Runs with PBE in CP2K are used to find the pressure at which Sr2ZrTiO6 (I4/m) reaches a volume per atom of 13.21 Å³. A deviation of up to 0.02 Å³ is accepted. Calculations are available only at 0, 1.5, 3 and 6 GPa.

A first calculation at 0 GPa yields 13.32 Å³.

A result that is too high calls for a change of setting. The change is chosen because pressure lowers the volume per atom. 1.5 GPa is taken next. It yields 13.20 Å³. This meets the target. At 1.5 GPa the value is 13.20 Å³. The search took two runs.